Goal: find the thickness of a film with (11-20) faces at which the density of states near the Fermi level of TiTaNbC3 (P3m1) is 0.361 states/eV per atom, give or take 0.002 states/eV per atom. The calculations are done with PBE in CP2K. These calculations start from structures that had already been relaxed with LDA. Only a fixed set of settings is available for runs, namely 4.6, 6.2, 7.7 and 9.3 Å.

Starting at 6.2 Å, we get 0.458 states/eV per atom. That is too high, and from one run we cannot tell which way to go, so the second run is at 4.6 Å. It gives 0.578 states/eV per atom. The last step went the wrong way, so the next run is on the other side, at 7.7 Å. It gives 0.367 states/eV per atom. Right direction, but still short of the target. We continue to 9.3 Å and get 0.361 states/eV per atom. This is close enough to the target of 0.361 states/eV per atom, which ends the search after four runs.

Here are all the runs described above, in the order we did them:

| thickness (Å) | DOS within 0.2 eV of the Fermi level (states/eV per atom) |
|---|---|
| 6.2 | 0.458 |
| 4.6 | 0.578 |
| 7.7 | 0.367 |
| 9.3 | 0.361 |